This section looks for a Young's modulus of 133.5 GPa, within 3.0 GPa, among 9 crystals that contain lead. We compute the Young's modulus of each candidate separately, with MACE-MPA-0 in MACE 0.3.16.

The following table lists the volume per atom of the candidates. All values come from earlier calculations.

\begin{tabular}{lr}
\hline
candidate & volume per atom (Å³) \\
\hline
Pb4Te2SeS (C2/m) & 32.016 \\
Cd3PbS4 (Pm-3m) & 22.325 \\
Li2SnPb (P4/mmm) & 21.845 \\
ZrPb2 (Cmcm) & 25.362 \\
Zr7Pb2O16 (R-3) & 13.335 \\
Li2PbAsN (P4/mmm) & 16.297 \\
Sr2NbPbO6 (P4/mmm) & 15.390 \\
HfTiPb2O6 (Fm-3m) & 13.421 \\
TiPbSeO2 (P4/mmm) & 16.688 \\
\hline
\end{tabular}

Earlier results for crystals that contain lead show that those with a larger volume per atom mostly have a lower Young's modulus. This guides the choice of candidate.

1. The first candidate is Cd3PbS4. Its Young's modulus comes out at 75.3 GPa.
2. This lies below the target. We therefore try Sr2NbPbO6, whose volume per atom is smaller, at 15.390 Å³. Its result is 134.4 GPa.

This is the crystal that was looked for. The search took two runs.